At which strain along [0001] under uniaxial stress does the mean nearest-neighbour distance of AlGa2InSe6 (R3) reach 2.5436 Å, within 0.0004 Å? Calculations with PET-MAD-S 1.6 in UPET 0.3.1 can answer this. Runs were possible at a fixed set of settings only. These were -3, -2, -1 and 0 %.

A first calculation at 0 % gives 2.5523 Å.

The current value is too high. Here the physics helps, since stretching a crystal usually moves its atoms apart. The next setting is therefore -1 %. It gives 2.5491 Å.

Draw a straight line through the last two points. It reaches the target near -2.7 %. At -3 %, the nearest option, the result is 2.5436 Å.

That meets the target of 2.5436 Å, so the search is over.